# Picking from crystals of three elements the crystal closest to a target bulk modulus

Which of these 13 crystals of three elements has a bulk modulus of 54.47 GPa, within 8.00 GPa? We find out by calculating one candidate after another with MACE-MPA-0+D3(BJ) in MACE.

From earlier calculations, the mean nearest-neighbour distance of each candidate is already known:

| candidate | mean nearest-neighbour distance (Å) |
|---|---|
| TaNbSb2 (Imm2) | 2.778 |
| LaSc2N3 (P-3m1) | 2.332 |
| ZnSnTe2 (R3m) | 2.692 |
| ZrHf2S6 (C2/m) | 2.536 |
| Sn2SeS3 (P3m1) | 2.602 |
| Na4BrCl3 (I4/mmm) | 2.800 |
| MgSn7O8 (I4mm) | 2.189 |
| Ga2SeS (P-6m2) | 2.404 |
| Lu3YO6 (R3) | 2.178 |
| ZrGeO4 (P4/nbm) | 1.873 |
| Mg4ZnO5 (C2/m) | 2.103 |
| HfGeO4 (Pmn2_1) | 1.950 |
| TaNbP2 (Imm2) | 2.488 |

Earlier results on crystals of three elements link the two properties. Where the mean nearest-neighbour distance is larger, the bulk modulus is mostly lower, and this guides which candidate to try. The first run, for Lu3YO6, gives 156.84 GPa. The result is above the target, so we move to a larger mean nearest-neighbour distance. Sn2SeS3 has 2.602 Å and gives 37.82 GPa. Linear estimate from the last two results: a mean nearest-neighbour distance of about 2.543 Å. The closest remaining candidate is ZrHf2S6 (2.536 Å). Result: 46.95 GPa. This crystal meets the condition, and the search ends here.